A crystal with the wanted minimum direct gap among crystals that contain fluorine

Among 11 crystals that contain fluorine, I'm looking for one whose minimum direct gap comes to 4.5 eV, within 0.1 eV. Method: PW91 in FLEUR, one candidate per run. Before these calculations, the structures had been relaxed with PBEsol. Here is the known mean atomic mass for every candidate:

```
candidate         structure  mean atomic mass (u)
Na3In2F5             I4/mmm                  39.4
PbF2                   Pnma                  81.7
SrF2               fluorite                  41.9
K2GeF6                P-3m1                  29.4
CaF2               fluorite                  26.0
Na3Li2F5             I4/mmm                  17.8
SrPbF4                 R-3m                  61.8
KMgF3      cubic perovskite                  24.1
SrCaF4                 R-3m                  33.9
CsF               rock salt                  76.0
KF                rock salt                  29.0
```

Guide for the choice: in earlier results for crystals that contain fluorine, those with a higher mean atomic mass mostly have a smaller minimum direct gap.

Candidate 1 is CaF2, with a minimum direct gap of 7.7 eV. Too high. Going to a higher mean atomic mass, I picked CsF (76.0 u), which gives 5.8 eV. The result is above the target, so the next candidate should have a higher mean atomic mass. PbF2 has 81.7 u and comes out at 4.6 eV. So this crystal is the one, and no further candidates need checking.